**Matching a target work function among films with (100) faces that contain gold**

Among 13 films with (100) faces that contain gold, one with a work function of 4.96 eV, within 0.03 eV, was sought. Candidates were calculated one after another with PBEsol, using VASP 6.6.1.

The mean nearest-neighbour distance of each candidate, known from earlier calculations, was as follows.

| candidate | crystal structure | film | mean nearest-neighbour distance (Å) |
|---|---|---|---|
| InAu2Sn(100) | Pmn2_1 | 6.1 Å | 2.752 |
| CuAgAu2Sn2(100) | Immm | 6.0 Å | 2.683 |
| Au3Bi(100) | Pmmn | 4.6 Å | 2.784 |
| Ca3Au(100) | Pnma | 7.8 Å | 3.067 |
| Cu3Au3Si2(100) | – | 7 Å, Au at the surface | 2.496 |
| BeAuSb(100) | P6_3mc | 8.7 Å | 2.384 |
| Ag5Au4(100) | I4/mmm | 8.6 Å | 2.800 |
| CuAu(100) | Pmmn | 7.0 Å | 2.537 |
| CuAu3Sn4(100) | C2/m | 10.8 Å | 2.640 |
| InAu2Sb(100) | Pmmn | 8.7 Å | 2.753 |
| ThAu2Si2(100) | I4/mmm | 4.3 Å | 2.594 |
| TlAuSe2(100) | I-4m2 | 5.5 Å | 2.603 |
| Cu5Au2(100) | C2/m | 4.4 Å | 2.524 |

Earlier results for films with (100) faces that contain gold showed that those with a larger mean nearest-neighbour distance mostly had a smaller work function, and this guided the choice of candidates.

The search began with CuAu(100), which gave 4.88 eV.

To raise the value, Cu5Au2(100) was calculated next, its mean nearest-neighbour distance being 2.524 Å and thus smaller. The result was 4.96 eV.

With this result the crystal sought was found, and no further candidates were calculated.